The longitudinal speed of sound of crystals of space group P3m1: a search for a target value

Which of 10 crystals of space group P3m1 has a longitudinal speed of sound of 5.8 km/s, within 0.1 km/s? To find out, the longitudinal speed of sound is calculated for one candidate at a time with MACE-MPA-0 in MACE. Each candidate's mean nearest-neighbour distance is available from earlier calculations, and the table that follows sets these values side by side.

\begin{tabular}{lr}
\hline
candidate & mean nearest-neighbour distance (Å) \\
\hline
ScAgSO & 2.2482 \\
In3AsP2 & 2.5975 \\
GaIn3Sb2As2 & 2.6845 \\
TaCrCo & 2.5633 \\
ZrHfWN3 & 2.2166 \\
TiVMoN3 & 2.1011 \\
HfTi2CN2 & 2.1669 \\
AlIn2P2N & 2.2986 \\
Al2GaN3 & 1.9107 \\
EuZn2AsP & 2.6058 \\
\hline
\end{tabular}

The choice of candidates is guided by what earlier results show for crystals of space group P3m1, namely that those with a larger mean nearest-neighbour distance mostly have a lower longitudinal speed of sound.

Our first calculation is for ScAgSO, and it returns a longitudinal speed of sound of 4.5 km/s. The result falls short of the target. We therefore choose TiVMoN3, with its smaller mean nearest-neighbour distance of 2.1011 Å, and the calculation gives 7.6 km/s. Drawing a straight line through the two latest results, we expect the target near a mean nearest-neighbour distance of 2.1865 Å. The closest remaining candidate is HfTi2CN2 (2.1669 Å), which yields 7.8 km/s. With HfTi2CN2, the value moved away from the target rather than toward it. This shows that the mean nearest-neighbour distance is not the only factor, and the search goes on. Being above the target, the result points toward a larger mean nearest-neighbour distance, so we calculate ZrHfWN3 (2.2166 Å) and find 5.8 km/s. With that, the search is over, since this crystal matches the target within the tolerance after four runs.